One candidate at a time, the volume per atom of 10 crystals that contain selenium is calculated with PBEsol in VASP until one comes to 13.964 Å³, within 0.600 Å³. The following table gives the known mean atomic mass of every candidate.

| candidate | structure | mean atomic mass (u) |
|---|---|---|
| Al3GaSe6 | Cm | 62.45 |
| Zn3Hg3Te4Se2 | Cm | 122.19 |
| ScBSe3 | R-3c | 58.54 |
| Mg2Zn2Te3Se | R3m | 80.14 |
| TaCu3TeSe3 | R3m | 92.01 |
| Al4TeSeO4 | Cmmm | 37.85 |
| TaVSe5 | P2/m | 89.54 |
| Li2AlGaSe4 | I-4 | 53.31 |
| Co3Sn2SeO | R3m | 72.74 |
| Ga2CdSe4 | P1 | 81.11 |

Earlier results for crystals that contain selenium show that those with a higher mean atomic mass mostly have a larger volume per atom. This guides the choice. The first candidate is TaVSe5, with a calculated volume per atom of 26.906 Å³. To bring the value down, Al4TeSeO4 is taken next, with a lower mean atomic mass of 37.85 u. It gives 12.918 Å³. This is too low, so the next candidate has a higher mean atomic mass: Li2AlGaSe4, with 53.31 u. It gives 22.991 Å³. The search ended without a match. The wanted crystal should have a mean atomic mass between 37.85 u and 53.31 u. None of the untried candidates lies in this interval. Closest: Al4TeSeO4, with 12.918 Å³.